Finding the pressure that gives Na2Se (antifluorite) a desired minimum direct gap

Suppose we need the minimum direct gap of Na2Se (antifluorite) to be 4.399 eV, within 0.010 eV. Calculations with mBJ in VASP 6.6.1 tell us which pressure achieves this. All structures were first relaxed with PBEsol and then used as they were. Calculations are available only at the following settings: 0, 0.5, 1 and 2 GPa.

At 0 GPa, the first run gives 4.329 eV. The opening run was placed at the edge of the range of settings. Its result fell short of the target, which leaves only the settings on one side to explore. Moving to 1 GPa gives 4.455 eV. Drawing a straight line through the two most recent results, the target lies at roughly 0.56 GPa. At the nearest setting, 0.5 GPa, the result is 4.396 eV. Since this agrees with 4.399 eV within the tolerance, the search is complete after three runs.

Each run mentioned above appears in the table that follows, listed in the sequence in which it was made.

| pressure (GPa) | minimum direct gap (eV) |
|---|---|
| 0 | 4.329 |
| 1 | 4.455 |
| 0.5 | 4.396 |